For Na2Be2O3 (P2_1/c), the thickness of a film with (001) faces was sought at which the electron affinity equalled 1.17 eV to within 0.01 eV. The electron affinity was calculated with r2SCAN using VASP. No settings other than 4.9, 7.4, 9.8 and 12.3 Å could be used for the runs.

Starting at 4.9 Å, the calculation gave a value of 1.36 eV. Because the opening run sat at an extreme of the range and its result exceeded the target, the search continued from the one side left open. Setting 9.8 Å was tried next and yielded 1.21 eV. Although the previous step moved towards the target, it fell short, and a run at 12.3 Å followed. The result was 1.18 eV. This value satisfied the tolerance set for the target, and the search finished after three runs in total.